The question is at which biaxial strain in the (100) plane the in-plane stress of ZnSiO3 (Imm2) reaches -5.96 GPa, within 1.00 GPa. Calculations with PBEsol in VASP answer it. Runs can be carried out at -2.4, -1.2, +1.2 and +2.4 % and at no other settings.

The first run is at +1.2 %. It gives 5.34 GPa. At this point the value is too high. The relevant fact is that more stretching needs more tensile stress. This points to -2.4 % as the next setting. The run gives -12.75 GPa. A straight line through the last two runs reaches the target at about -1.0 %. The nearest available setting is -1.2 %. It gives -6.05 GPa. The result falls inside the tolerance. The search is complete.